Among 11 crystals that contain bismuth, we look for one with a shear modulus of 41.76 GPa within 1.00 GPa. The shear modulus is calculated for one candidate at a time with r2SCAN in the unnamed plane-wave code.

The volume per atom of each candidate is known from earlier calculations. The values are listed below.

| candidate | volume per atom (Å³) |
|---|---|
| V2Fe2BiSb (P-4m2) | 16.434 |
| BaSrBiCl (P4/mmm) | 38.379 |
| RbMgBi (P4/nmm) | 35.999 |
| BiSb7 (R3m) | 32.542 |
| YPdBi (half-Heusler) | 24.917 |
| LiIn2BiSeS (Imm2) | 28.679 |
| Y4Bi3Sb (Pm-3m) | 31.143 |
| Y4BiSb3 (Pm-3m) | 30.308 |
| SrBiSbO6 (P312) | 15.274 |
| DyPtBi (half-Heusler) | 25.241 |
| LiBiTe2 (R-3m) | 29.925 |

The choice of candidates is guided by earlier results for crystals that contain bismuth. In these, the shear modulus is mostly lower when the volume per atom is larger.

Starting with Y4BiSb3, the result is 39.46 GPa. Since the value is too low, LiIn2BiSeS is taken next for its smaller volume per atom of 28.679 Å³. The result is 15.73 GPa. The rule of thumb fails for LiIn2BiSeS, whose result moved away from the target. The volume per atom does not account for everything. Since the value is too low, V2Fe2BiSb is taken next for its smaller volume per atom of 16.434 Å³. The result is 49.65 GPa. The value lies above the target. The next choice is YPdBi, with a larger volume per atom of 24.917 Å³. It gives 41.71 GPa. This crystal is the one that was sought. Its value matches the target of 41.76 GPa within the tolerance.